To find the strain along [010] under uniaxial stress for which the band gap of Ge3SnSe2S2 (Pm) is 1.946 eV (within 0.006 eV), I ran a series of PBEsol0 calculations in PySCF. The crystal structures had been relaxed with rev-vdW-DF2 before these calculations. Only -2.4, -1.2, 0, +1.2 and +2.4 % can be used as settings.

Starting at 0 %, I obtain 1.926 eV. The result falls short of the target, but from one run I cannot tell whether to increase or decrease the setting. A second run at -1.2 % gives 1.901 eV. A linear estimate from the last two points gives about +1.0 %, so I chose the nearest available setting, +1.2 %. This yields 1.958 eV. The search ends without a setting inside the tolerance. Settings 0 % and +1.2 % are neighbours and bracket the target of 1.946 eV, yet both miss it. I report +1.2 % as the closest, giving 1.958 eV, and a linear interpolation between 0 % and +1.2 % places the target at roughly +0.8 %.

I summarize every run from this section in the following table, in the order in which it was made.

| strain (%) | band gap (eV) |
|---|---|
| 0 | 1.926 |
| -1.2 | 1.901 |
| 1.2 | 1.958 |